### A crystal with a set maximum atomic spin moment among films that contain nickel

Looking among 13 films that contain nickel for a maximum atomic spin moment of 0.933 μB within 0.090 μB. Maximum atomic spin moment is calculated for one candidate at a time, with PBEsol in GPAW. Earlier calculations give the density of states near the Fermi level of each candidate:

```
candidate,crystal structure,film,DOS within 0.2 eV of the Fermi level (states/eV per atom)
Fe3Ni2Pt3(111),–,"8 Å, Pt at the surface",0.9
FeNi3(111),–,"8 Å, Ni at the surface",0.8
Cr5Ni2(001),–,"10 Å, Ni at the surface",1.2
Mn2Fe3Ni5(101),–,"10 Å, Mn at the surface",0.8
NiPd(11-20),R-3m,9.3 Å,1.6
Co4Ni(100),C2/m,3.5 Å,1.3
FeNi2Ru(001),–,"9 Å, Ru at the surface",1.3
FeCoNiO3(001),–,"13 Å, Ni at the surface",0.8
FeNiPt2(110),Pmmm,4.3 Å,1.2
Fe3NiP2(100),Pmn2_1,5.3 Å,0.9
Co2Ni2Cu(001),Immm,18.6 Å,1.1
Ni3Cu2Ru(11-20),–,"7 Å, Ru at the surface",1.3
Fe2Ni3(100),C2/m,3.6 Å,1.2
```

The choice is guided by earlier results for films that contain nickel: where the density of states near the Fermi level is higher, the maximum atomic spin moment is mostly smaller. The first candidate, Ni3Cu2Ru(11-20), gives 1.628 μB. The result is too high, so NiPd(11-20) follows, its density of states near the Fermi level higher at 1.6 states/eV per atom. Result 0.916 μB. This crystal meets the target of 0.933 μB within tolerance. Search ends.